Question: which of 10 crystals of four elements has a maximum zone-centre phonon frequency without LO shift of 750.23 cm⁻¹, within 20.00 cm⁻¹? The maximum zone-centre phonon frequency without LO shift is calculated for one candidate at a time with SevenNet-l3i5 in SevenNet.

Below are the candidates with their volume per atom, obtained in earlier calculations.

| candidate | structure | volume per atom (Å³) |
|---|---|---|
| Zr2SiGeO8 | Cmm2 | 11.01 |
| TiRuPb2O6 | I4/m | 12.58 |
| Ca2TiRuO6 | I4/m | 11.58 |
| KAgMo2C2 | P-6m2 | 16.20 |
| HfSiGe2O8 | Pmmm | 10.17 |
| Mg6Te4SeS | P3 | 31.10 |
| BaSrTi2O6 | Amm2 | 12.95 |
| AlNiCuIr | R3m | 12.61 |
| V2Mn2SiGe | P4mm | 12.97 |
| Sc2SnPbO6 | Pmm2 | 16.02 |

For crystals of four elements, earlier results link a larger volume per atom to a lower maximum zone-centre phonon frequency without LO shift in most cases. The choice of candidates follows that trend.

A first calculation for Zr2SiGeO8 returns 805.66 cm⁻¹. With the result too high, the search moves to AlNiCuIr, whose volume per atom is 12.61 Å³, a larger value. It yields 344.16 cm⁻¹. Drawing a straight line through the last two points places the target near a volume per atom of 11.20 Å³. Ca2TiRuO6 (11.58 Å³) is nearest among those left and gives 770.34 cm⁻¹. Too high. Moving to a larger volume per atom, the next candidate is TiRuPb2O6 (12.58 Å³), which gives 759.26 cm⁻¹. Since this crystal fits, the search stops after four runs.